The aim is to find the biaxial strain in the (001) plane at which the band gap of Si7Ge (P-43m) equals 0.787 eV, within a tolerance of 0.020 eV. The calculations use HSE06 in PySCF. The crystal structures had been relaxed beforehand with PBE. The set of settings at which calculations were possible is limited to -3.6, -2.4, -1.2 and 0 %.

The first calculation, at 0 %, gives 1.132 eV. A value that is too high at an extreme setting leaves only one direction open. Accordingly, −2.4 % was examined next, and it gave 0.919 eV. A straight line through the preceding two runs meets the target at approximately −3.9 %. Since −3.6 % is the nearest setting available, the calculation is made there, giving 0.786 eV. This lies within the tolerance around the target of 0.787 eV, and the search ends after three runs.